### Finding the pressure that gives GaP (zinc blende) the wanted density

For GaP (zinc blende), I'm looking for the pressure that gives a density of 4.060 g/cm³ ± 0.005 g/cm³, using PET-OMat-S in UPET. For this check, the available settings are 0, 0.5, 1 and 2 GPa, so the answer has to come from one of those.

Starting at 0 GPa gives 4.006 g/cm³. The value so far is too low. Since pressure raises the density, the next run goes to 0.5 GPa, which gives 4.032 g/cm³. Drawing a straight line through the last two results puts the target near 1.04 GPa. I ran the nearest setting, 1 GPa, and got 4.058 g/cm³. This one is inside the tolerance, and the search ends with three runs.